A search is made among 13 crystals of space group C2/m for a mean nearest-neighbour distance of 2.44 Å, within 0.03 Å. One candidate at a time is calculated, with PBEsol in GPAW 26.7.0.

For guidance, the already known mean atomic mass of every candidate is tabulated below.

| candidate | mean atomic mass (u) |
|---|---|
| Si3Sn2 | 64.3 |
| Al3Cu | 36.1 |
| NaZnGa8 | 64.6 |
| Al4Ni3 | 40.6 |
| Zr2SiGe | 70.8 |
| NaAgH2F4 | 26.1 |
| NiCu2Pt | 95.2 |
| WMoB8 | 36.6 |
| Sc2O3 | 27.6 |
| ZnGa4Ni | 67.2 |
| Hf3As4 | 119.3 |
| HfMnSi2Pb2 | 117.3 |
| LaTaPb2O6 | 83.0 |

Among crystals of space group C2/m, a higher mean atomic mass has mostly gone with a larger mean nearest-neighbour distance in earlier results. The choice is guided by this.

1. A first calculation, for Al4Ni3, gives 2.40 Å.
2. Since the last value falls short of the target, a candidate with a higher mean atomic mass is chosen. NaZnGa8 (64.6 u) gives 2.63 Å.
3. Since the last value exceeds the target, a candidate with a lower mean atomic mass is chosen. Si3Sn2 (64.3 u) gives 2.45 Å.

The target of 2.44 Å is met by this crystal. The search is complete after three runs.